Progress report: searching crystals of two elements for a given minimum optical phonon frequency

The question is which of 9 crystals of two elements has a minimum optical phonon frequency of 37.43 cm⁻¹, within 2.00 cm⁻¹. I answer it by calculating the candidates one after another with GFN1-xTB in tblite.

For each candidate, the bulk modulus from earlier calculations is listed below.

| candidate | bulk modulus (GPa) |
|---|---|
| Si3Sn7 (R3m) | 60.8 |
| AlAs (wurtzite) | 67.2 |
| Si5Sn (Imm2) | 84.3 |
| Si9Sn (I-4m2) | 82.0 |
| SiGe9 (Imm2) | 69.0 |
| SiGe (Pmna) | 78.6 |
| Si3Ge7 (Cm) | 74.4 |
| Si3Sn5 (R3m) | 62.3 |
| Ir7W (Fm-3m) | 221.3 |

To choose the next candidate, I relied on earlier results for crystals of two elements: in these, a higher bulk modulus mostly comes with a higher minimum optical phonon frequency.

The first candidate is SiGe, with a minimum optical phonon frequency of 64.56 cm⁻¹.

Since the result is too high, I moved to Si3Sn5, whose bulk modulus is lower at 62.3 GPa. The result is 10.19 cm⁻¹.

A straight line through the last two results puts the target at a bulk modulus of about 70.5 GPa. Of the remaining candidates, SiGe9 comes nearest (69.0 GPa), and it gives 55.53 cm⁻¹.

Above target, so the next candidate is AlAs, with a lower bulk modulus of 67.2 GPa. It gives 38.40 cm⁻¹.

With this result, I have found the crystal I was looking for, after four runs.